# Searching crystals that contain niobium for a target volume per atom

The aim is to find a crystal among 11 crystals that contain niobium whose volume per atom is 10.46 Å³, accurate to 0.20 Å³. Candidates are run one at a time with WC in GPAW 26.7.0.

The table below gives the mean atomic mass of each candidate, which is already known.

\begin{tabular}{lrr}
\hline
candidate & structure & mean atomic mass (u) \\
\hline
NbRhSi & half-Heusler & 74.6 \\
TiNbGe4 & F222 & 71.9 \\
NbMoC2 & P4/mmm & 53.2 \\
TaNbC & P3m1 & 95.3 \\
HfTi4NbC6 & P3m1 & 44.6 \\
NbS & WC type & 62.5 \\
Ta2NbCN2 & P-6m2 & 82.5 \\
NbS & NiAs type & 62.5 \\
Nb3Os & Pm-3n & 117.2 \\
NbMoGe4 & P4/mmm & 79.9 \\
NbRhPb & half-Heusler & 134.3 \\
\hline
\end{tabular}

The choice is guided by earlier results for crystals that contain niobium, in which candidates with a higher mean atomic mass mostly have a larger volume per atom.

1. Starting with NbS (NiAs type), the result is 15.42 Å³.
2. Since the value is too high, a crystal with a lower mean atomic mass comes next. That is HfTi4NbC6, at 44.6 u, and it yields 10.54 Å³.

The result meets the target of 10.46 Å³, so this is the crystal we wanted.